I want to find the biaxial strain in the (100) plane at which CuAuPdSn (Pmm2) has a volume per atom of 15.62 Å³, within 0.02 Å³. For this, I run PBEsol calculations in GPAW. My calculations are restricted to the settings -3.6, -2.4, -1.2 and 0 %, so I cannot evaluate any value in between.

The first run, at 0 %, gives 16.07 Å³. The result so far is too high. Since stretching a crystal usually gives it more volume, I move to −1.2 %, which gives 15.91 Å³.

The linear estimate from the last two runs is about −3.4 %. The closest setting is −3.6 %. It gives 15.61 Å³. This is within the tolerance, so I stop here.